Let me now determine at which strain along [010] under uniaxial stress the volume per atom of TaSbO5 (Pm) equals 14.43 Å³ to within 0.02 Å³. I calculate it with PBE, running VASP. For this question I work with the settings 0, +1.2, +2.4 and +3.6 % only, because those are the ones at which a run can be done.

At 0 % I obtain 14.12 Å³.

The value so far is too low. Since stretching a crystal usually gives it more volume, I move to +2.4 %, which gives 14.43 Å³.

That is within the tolerance, so I stop here.